The aim is to find the strain along [001] under uniaxial stress at which Cd6TeSe3S2 (Pm) has a uniaxial stress of 0.9 GPa within 0.1 GPa, using PET-MAD-S 1.6 calculations in UPET 0.3.1. Runs are available only at -1.6, -0.8, +0.8 and +1.6 %.

At -0.8 %, the starting point, the result is -0.5 GPa.

Because more stretching needs more tensile stress, a value that is too low calls for a move toward +1.6 %. That run gives 0.9 GPa.

This meets the target of 0.9 GPa within the allowed deviation. No further runs are needed.